In this section I try to find which of 10 crystals that contain zirconium has a formation energy of −1.9340 eV/atom to within 0.1000 eV/atom, calculating the formation energy of one candidate after another with PBEsol in GPAW 26.7.0.

Earlier calculations provide the volume per atom of all the candidates, and these values are collected in the following table.

| candidate | structure | volume per atom (Å³) |
|---|---|---|
| Zr2V | P-6m2 | 19.2 |
| Zr2TiTaSi4 | Pm | 16.0 |
| Mg2ZrSiO6 | Pmm2 | 11.9 |
| ZrHfSi2 | Pmn2_1 | 17.0 |
| ZrHfW2Mo2 | Imm2 | 17.8 |
| ZrHfN2 | Fdd2 | 11.6 |
| ZrZn4As2P2 | P4/mmm | 19.2 |
| ZrTiO4 | R-3m | 9.9 |
| Ba2ZrSnSe6 | P4/mmm | 28.8 |
| YZrHCl | R3m | 19.0 |

Since earlier results for crystals that contain zirconium show that a larger volume per atom generally comes with a higher formation energy, this was used as a guide in the search.

The search begins with ZrZn4As2P2, for which the calculation gives −0.2733 eV/atom.

This is too high, so the next candidate should have a smaller volume per atom: ZrHfN2, with a volume per atom of 11.6 Å³, which gives −1.8910 eV/atom.

As this falls within the allowed deviation from −1.9340 eV/atom, this crystal is the one that was sought, and the search stopped here.